At what biaxial strain in the (001) plane does the band gap of KLi4NbO5 (P-1) reach 4.048 eV within 0.005 eV? Runs with PBEsol in Quantum ESPRESSO settle this. Calculations are available only at -1.5, 0, +1.5 and +3 %, so the answer must be chosen from these settings.

The first run, at 0 %, gives 4.031 eV.

With the value below the target and no slope available from one run, a second run is made at +3 %, giving 3.946 eV.

That step moved away from the target. The search therefore turns to the other side, at −1.5 %, and obtains 4.047 eV.

The target of 4.048 eV is thereby reached within the tolerance, after three runs in total.